Finding a suitable maximum zone-centre phonon frequency without LO shift among crystals of space group P4/mmm

The task is to find which of 11 crystals of space group P4/mmm has a maximum zone-centre phonon frequency without LO shift of 590.3 cm⁻¹, within 10.0 cm⁻¹. We shall calculate the maximum zone-centre phonon frequency without LO shift with PET-OMat-S in UPET 0.3.1, taking one candidate after another. Earlier calculations give the volume per atom for every candidate, as shown here.

```
candidate  volume per atom (Å³)
TaVCN                    10.168
TiNbCo2                  13.605
Al3Ni5Ge2                12.389
Ba2CdHgO4                21.754
CuGeTe2                  23.682
Al7Cu2Ru5                13.490
TiMoCN                   10.076
Fe3Pd2Pt                 13.859
LaCrSO2                  15.144
ScInCo6N2                11.357
Sc3GaN4                  11.191
```

For crystals of space group P4/mmm, earlier results suggest that the maximum zone-centre phonon frequency without LO shift is mostly lower where the volume per atom is larger. This is our guide in choosing the next candidate. Our first calculation is for Sc3GaN4, and it gives 658.8 cm⁻¹. Too high. Following the rule of thumb, we move to a larger volume per atom and try Al3Ni5Ge2 (12.389 Å³), which gives 355.7 cm⁻¹. The last two results define a straight line that reaches the target at a volume per atom of about 11.462 Å³. ScInCo6N2, with 11.357 Å³, is the closest of the remaining crystals, and it gives 587.6 cm⁻¹. That falls within the tolerance, so the search among the crystals is complete.